# Locating a crystal with a chosen transverse speed of sound among crystals of space group P4/mmm

Using MACE-MPA-0 in MACE, we went through 9 crystals of space group P4/mmm one candidate at a time, looking for one with a transverse speed of sound of 3.5 km/s, within 0.1 km/s. For reference, the table below lists the mean nearest-neighbour distance of each candidate, taken from earlier calculations.

```
candidate   mean nearest-neighbour distance (Å)
TiAlBi2O6                                  2.07
ZrHfTi2N4                                  2.19
Ba2ZrPbO6                                  2.31
Mn2FeNi                                    2.49
Ba3ZrHf2O9                                 2.28
V13Cu3                                     2.55
SrHfZn2                                    3.00
WMoTe2O12                                  1.92
SrMgO2                                     2.43
```

In earlier results for crystals of space group P4/mmm, candidates with a larger mean nearest-neighbour distance mostly had a lower transverse speed of sound, so we let the mean nearest-neighbour distance steer the search.

For V13Cu3, the first candidate, we obtain 2.8 km/s. This is too low, so we turn to a crystal with a smaller mean nearest-neighbour distance: Ba3ZrHf2O9, whose mean nearest-neighbour distance is 2.28 Å. It gives 3.5 km/s. That result lies within the tolerance, which makes this crystal the one sought. The search took two runs in total.